In this example we had 13 crystals that contain oxygen and wanted to find one with a Debye temperature of 241 K, within 20 K. We calculated the Debye temperature with r2SCAN in the unnamed plane-wave code, one candidate at a time. The mean atomic mass of each candidate was known beforehand and is listed below.

| candidate | mean atomic mass (u) |
|---|---|
| Rb2O (antifluorite) | 62 |
| YSc3O6 (Pmn2_1) | 32 |
| LaNbO4 (C2/c) | 49 |
| BaSr3Sb2O (I4mm) | 94 |
| Mg2CdHg3O6 (C2/m) | 72 |
| Mg2Zn3CdO6 (R3) | 38 |
| Rb2KTa3O9 (P3m1) | 60 |
| TaNbAg2O6 (R3) | 59 |
| Rb2TaNbO6 (P4/mmm) | 54 |
| SiO2 (P3_221) | 20 |
| Ba2ZrTaO6 (Fm-3m) | 64 |
| GdGa3O6 (C2/m) | 46 |
| ScZnAlO4 (Imma) | 29 |

Among crystals that contain oxygen, a higher mean atomic mass had mostly gone together with a lower Debye temperature in earlier results. This pattern helped us decide which candidate to try. As the first candidate we took ScZnAlO4. The result was 678 K. Since the value was too high, the next candidate needed a higher mean atomic mass. We took BaSr3Sb2O (94 u), which gave 243 K. The value lay within the tolerance, so this crystal was the one, and the search was complete after two runs.